### Finding the biaxial strain in the (11-20) plane that gives NaLiNb2O6 (R3) a desired density

We ask at which biaxial strain in the (11-20) plane the density of NaLiNb2O6 (R3) reaches 4.03 g/cm³, within 0.01 g/cm³, and answer this with PET-OMat-S calculations in UPET. Runs are available at -1.5, 0, +1.5 and +3 % and at no other settings.

A first run at 0 % returns 4.12 g/cm³. The value so far is too high. Since stretching a crystal usually lowers its density, the next run moved to +1.5 %, which gave 4.03 g/cm³. This is close enough to 4.03 g/cm³ to satisfy the tolerance, and the search stops at this point.